# Selecting one of the crystals that contain zirconium by its Young's modulus

A Young's modulus of 185.6 GPa, within 10.0 GPa, is sought among 10 crystals that contain zirconium. Candidates are calculated one after another with PET-MAD-S 1.6 in UPET. The formation energy of every candidate is known from earlier calculations. It is listed in the following table.

| candidate | formation energy (eV/atom) |
|---|---|
| ZrHfPdSi (Pm) | -0.71 |
| ZrNb3WC5 (R3m) | -0.60 |
| Zr2Nb2C3N (R-3m) | -1.00 |
| Zr5HfN6 (Cm) | -1.97 |
| ZrHf5Al2N2 (Cm) | -1.05 |
| Zr3Hf2SiCN3 (Imm2) | -1.38 |
| ZrVSiGe (Pm) | -0.51 |
| LaZr3Si4 (Pm) | -0.83 |
| ZrHf2Nb2N5 (I4mm) | -1.64 |
| MgZrTlIr (F-43m) | -0.23 |

Among crystals that contain zirconium, a higher formation energy mostly goes with a lower Young's modulus, according to earlier results. The search made use of this.

1. The first candidate is Zr2Nb2C3N. Its Young's modulus is 363.8 GPa.
2. This lies above the target. A higher formation energy is needed. MgZrTlIr has -0.23 eV/atom and gives 88.4 GPa.
3. The last two results define a straight line. It reaches the target near a formation energy of -0.50 eV/atom. ZrVSiGe, with -0.51 eV/atom, is closest. It yields 197.0 GPa.

Of the values computed in three runs, the one for ZrVSiGe (197.0 GPa) came closest. By those results and the search rule, the wanted crystal should have a formation energy between -0.51 eV/atom and -0.23 eV/atom. No untried candidate falls there, so the search ends without a result.